For AlNi (CsCl type), which strain along [111] under uniaxial stress gives a density of 5.94 g/cm³ within 0.01 g/cm³? Calculations with PBE in Quantum ESPRESSO 7.5 answer this. Results can be obtained only for -2, -1, 0, +1 and +2 %.

At +1 %, the first calculation gives 5.83 g/cm³. The value so far is too low. Since stretching a crystal usually lowers its density, the next setting is -1 %. It gives 5.91 g/cm³.

A linear estimate puts the target near -1.8 %. The run at -2 %, the nearest available, gives 5.94 g/cm³. That meets the target of 5.94 g/cm³ within the tolerance. No further runs are needed.

All runs are listed below in the order they were made.

```
strain (%)  density (g/cm³)
1                      5.83
-1                     5.91
-2                     5.94
```